Using MACE-MPA-0 in MACE, we look for the biaxial strain in the (0001) plane at which the volume per atom of Ti6AlSiC4 (P-6m2) equals 11.96 Å³ to within 0.02 Å³. The choice is limited to -2.25, -1.5, -0.75 and 0 %. Runs at other settings are not possible.

The first run, at 0 %, gives 12.35 Å³. The result so far is too high, and stretching a crystal usually gives it more volume. On that basis the search continues with -0.75 %, which returns 12.22 Å³. A linear estimate from the last two runs puts the target near -2.25 %. We run at -2.25 %, the closest setting available, and get 11.96 Å³. That is close enough to the target of 11.96 Å³, and the search stops after three runs.